The task is to find which of 14 niobium-doped crystals has a maximum gap near the Fermi level of 2.566 eV, within 0.100 eV. The maximum gap near the Fermi level is calculated for one candidate at a time with r2SCAN in VASP. The table below lists the distance to the site's neighbours of each candidate, taken from earlier calculations.

```
candidate,crystal structure,defect,mean distance to neighbours (Å)
ZnSnP2,I-42d,"Nb-doped, cell of 32 atoms",2.4332
Hf2GeSnO6,–,"Nb-doped, sheet, cell of 30 atoms",2.0562
LuYTa2O8,C2,"Nb-doped, cell of 24 atoms",1.8949
ScTaO4,P2/c,"Nb-doped, cell of 24 atoms",2.0094
ZrHfGe2O8,P422,"Nb-doped, cell of 48 atoms",2.1780
TaAlO4,I4_1md,"Nb-doped, cell of 36 atoms",1.9862
ZrHf3O8,Amm2,"Nb-doped, cell of 24 atoms",2.0055
HfO2,P4_2/nmc,"Nb-doped, cell of 24 atoms",2.0071
HfTiO4,Pmma,"Nb-doped, cell of 24 atoms",2.0000
LaYTa2O8,C2,"Nb-doped, cell of 24 atoms",1.8937
HfTi3O8,P2,"Nb-doped, cell of 24 atoms",2.0175
Zr3SiO8,Cmmm,"Nb-doped, cell of 24 atoms",2.0785
Li2ZrTeO6,R3,"Nb-doped, cell of 40 atoms",1.9852
SrTa2O6,P4/mmm,"Nb-doped, cell of 36 atoms",1.9900
```

Within niobium-doped crystals, earlier results associate a larger distance to the site's neighbours mostly with a smaller maximum gap near the Fermi level, which guides the choice. The search begins with Nb-doped ScTaO4, which gives 4.202 eV. This is above the target, so a crystal with a larger distance to the site's neighbours is taken next: Nb-doped ZrHfGe2O8, with a distance to the site's neighbours of 2.1780 Å. It gives 2.509 eV. This lies within the tolerance, which identifies this crystal as the one sought.